Finding the biaxial strain in the (001) plane at which Pt (fcc) reaches a target volume per atom

Problem: for Pt (fcc), which biaxial strain in the (001) plane brings the volume per atom to 14.85 Å³ within 0.01 Å³? Each trial is an LDA calculation in VASP 6.6.1. The available settings are limited to -1.2, 0, +1.2 and +2.4 %.

A first run at +2.4 % yields 15.03 Å³.

So far the result is too high, and stretching a crystal usually gives it more volume. This points to +1.2 %, which gives 14.95 Å³.

The last two runs, joined by a straight line, meet the target at about -0.3 %. At 0 %, the nearest setting, the result is 14.85 Å³.

The result meets the target 14.85 Å³ within the tolerance, so no further run is needed.

All runs described above appear in the table below, in the sequence in which they were carried out.

```
strain (%),volume per atom (Å³)
2.4,15.03
1.2,14.95
0,14.85
```